We want the strain along [100] under uniaxial stress that brings the volume per atom of Al2Ga2BiAs3 (Pm) to 24.74 Å³, give or take 0.01 Å³. Calculations with PET-MAD-S 1.6+D3(BJ), run in UPET 0.3.1, are used to find it. Runs can only be done at -1, -0.5, 0, +0.5 and +1 %. Nothing in between is available.

At 0 % the calculation returns 24.68 Å³. Current result too low. Physically, stretching a crystal usually gives it more volume. That points towards +0.5 %, which returns 24.74 Å³. That is near enough to 24.74 Å³. Search finished after two runs.